**Search among crystals of space group Immm for a target density**

The search covers 11 crystals of space group Immm. Density is calculated successively with MACE-MPA-0 in MACE until a value within 0.2 g/cm³ of 6.7 g/cm³ is found. Each candidate is listed with its known mean atomic mass.

| candidate | mean atomic mass (u) |
|---|---|
| YSc2In2N5 | 47.8 |
| SrMg2O3 | 30.7 |
| Sc3Ga2N5 | 34.4 |
| Hf2AlSi2 | 88.0 |
| Mg3Zn2O5 | 28.4 |
| FeW2B2 | 89.0 |
| BiSbSe3 | 113.5 |
| Ba2CuO3 | 64.4 |
| V2MoSnO8 | 37.0 |
| Zn3Ga | 66.5 |
| WMo3Si8 | 58.0 |

Earlier results for crystals of space group Immm show that those with a higher mean atomic mass mostly have a higher density. This guides the choice of candidates.

The search starts with Hf2AlSi2, which gives 8.8 g/cm³. The result exceeds the target. The next choice, Zn3Ga, has a lower mean atomic mass of 66.5 u and gives 6.8 g/cm³. This crystal is the one that was looked for.